The biaxial strain in the (0001) plane at which Si5SnC6 (P3m1) has the wanted band gap

Which biaxial strain in the (0001) plane puts the band gap of Si5SnC6 (P3m1) at 1.471 eV, within 0.030 eV? Calculations with HSE06@PBE in GPAW settle it. The structures were relaxed with PBE beforehand. Runs are only available at -2.4, -1.2, 0, +1.2 and +2.4 %.

At -1.2 % the result is 1.648 eV.

Too high. With one point the direction is unclear, so a second run at 0 % gives 1.794 eV.

A straight line through the last two runs reaches the target at about -2.7 %. The nearest available setting is -2.4 %, which gives 1.461 eV.

This is within the tolerance, and the search is done.